So here's the problem: of 8 crystals of space group R3, which one has an effective electron mass of 0.251 mₑ, to within 0.010 mₑ? We'll compute the effective electron mass one candidate at a time, with PBEsol in the unnamed plane-wave code.

We can start from what earlier calculations tell us, namely the band gap of each candidate:

```
candidate,band gap (eV)
Si13Sn,0.474
Al3InO6,3.655
AlInO3,2.402
Sr2CaGa3Ge3H3,0.366
Sc3InO6,3.949
MgHfAl2O6,5.125
LuY3O6,4.317
Mg2TiSiO6,3.483
```

Among crystals of space group R3, a larger band gap has mostly gone with a larger effective electron mass in earlier results, so we can use the band gap as a guide.

So we try AlInO3 first, and the effective electron mass is 0.277 mₑ.

The result is above the target, so we pick a crystal with a smaller band gap, namely Si13Sn at 0.474 eV, and get 0.258 mₑ.

So this crystal is the match, and the search ends after two runs.